Task: find the biaxial strain in the (11-20) plane at which Ir (hcp) has a volume per atom of 14.01 Å³ ± 0.04 Å³, using HSE06 in the unnamed plane-wave code. You can run the calculation at 0, +1.2, +2.4 and +3.6 %, but at no other setting.

The run at +3.6 % comes first and returns 14.75 Å³. The value so far is too high. Since stretching a crystal usually gives it more volume, the next setting is +2.4 %, which gives 14.50 Å³. From a straight line through the last two points, the target lies at about 0.0 %. At 0 %, the nearest available setting, the run gives 14.03 Å³. That meets the target 14.01 Å³ within the tolerance. Search complete after three runs.